Which of 11 crystals of space group C2/m has a minimum direct gap of 3.70 eV, to within 0.08 eV? I answer it with r2SCAN in VASP, one candidate after another. I relaxed the crystal structures beforehand with PBE, a different method from the one behind these values. The mean atomic mass is known for all candidates, as listed below.

```
candidate  mean atomic mass (u)
Si3SnO8                      28
Na2LaLuS4                    61
Rb2LaLuS4                    77
AlGaCu2O4                    36
Mg2In2O5                     40
CdBiS2Br                     93
LiNbO3                       30
Mg5CdO6                      27
Li2CO3                       12
K2LaLuS4                     65
MgGeO3                       29
```

Earlier results for crystals of space group C2/m show that those with a higher mean atomic mass mostly have a smaller minimum direct gap, and I use that to guide the choice.

Rb2LaLuS4 goes first, at 2.90 eV.

The value is too low. Next is Na2LaLuS4, with a lower mean atomic mass of 61 u, and it gives 2.94 eV.

Too low, so I move to a lower mean atomic mass. Mg2In2O5 has 40 u and comes out at 2.32 eV.

The result for Mg2In2O5 moves away from the target, against the rule of thumb, so the mean atomic mass is not all that counts. Since the result lies below the target, I pick Li2CO3, whose mean atomic mass is lower at 12 u. It gives 5.35 eV.

A linear estimate places the target at a mean atomic mass near 27 u. Among the remaining crystals, Mg5CdO6 with 27 u is closest. It gives 3.71 eV.

This lies within the tolerance, so the search ends with this crystal after five runs.